### Which of the crystals of space group Pmm2 that contain oxygen has the wanted band gap

I am looking for a crystal among 13 crystals of space group Pmm2 that contain oxygen whose band gap is 2.920 eV, within 0.100 eV. Each candidate is calculated in turn with PBEsol in SIESTA 5.4.2.

Earlier calculations provide the formation energy for all candidates, listed here.

```
candidate	formation energy (eV/atom)
HfSnPb2O6	-2.0645
NbSnPb2O6	-1.7832
CrW2MoO12	-2.0404
SrCaZr2O6	-3.4974
Sr2ZrTiO6	-3.3906
NaLaZr2O6	-3.3965
BaSrZr2O6	-3.5734
Cs2TaNbO6	-2.7047
NaScZr2O6	-3.2171
Zr4SO7	-3.2655
KVSeO	-1.3455
ZrTiPb2O6	-2.6248
Ba2ScNbO6	-3.3999
```

The choice is guided by earlier results for crystals of space group Pmm2 that contain oxygen. In these, crystals with a higher formation energy mostly have a smaller band gap.

Starting with NaLaZr2O6, the band gap is 3.335 eV. Since the value is too high, a higher formation energy is needed. NaScZr2O6 has -3.2171 eV/atom and gives 2.957 eV. With this, the crystal that meets the target of 2.920 eV is found, and the search ends.